**Selecting among crystals that contain gallium by formation energy**

This search covers 13 crystals that contain gallium. The goal is a formation energy of −0.38 eV/atom within 0.08 eV/atom, and candidates are calculated one after another using PBE+U in VASP. Earlier calculations give the following values of volume per atom for the candidates:

```
candidate               volume per atom (Å³)
SrCr2Ga2O7 (C2/c)                      14.66
Li2MnGaO4 (C2)                          9.40
GdGaRu6Ge5 (P6mm)                      16.04
EuHoGa6 (P6_3/mmc)                     20.31
Gd3GaNi2Pd6 (P6_3/mmc)                 17.87
NaGa3Co2O8 (Pmna)                      10.75
Gd2Ga8Rh (P4/mmm)                      19.26
MnGa2O4 (spinel)                       11.29
GdAlGa6In3 (R-3c)                      22.95
Gd3Ga2Pt6 (Im-3m)                      19.97
Na4GaFeO5 (Cmcm)                       13.17
CrGaFeO4 (Imma)                        11.10
Gd5Al9Ga6 (R-3m)                       19.77
```

For crystals that contain gallium, previous results indicate that the formation energy mostly rises with the volume per atom: a larger volume per atom tends to mean a higher formation energy. The choice of candidate follows this trend. The first candidate is SrCr2Ga2O7, and its formation energy comes out at −2.37 eV/atom. That is below the target, so the next candidate should have a larger volume per atom: GdAlGa6In3, whose volume per atom is 22.95 Å³. It gives −0.02 eV/atom. The last two results, joined by a straight line, indicate a volume per atom of about 21.68 Å³. The next candidate is therefore EuHoGa6, whose volume per atom of 20.31 Å³ is closest, and the calculation gives −0.40 eV/atom. This crystal falls within the tolerance of the target, so the search ends with it.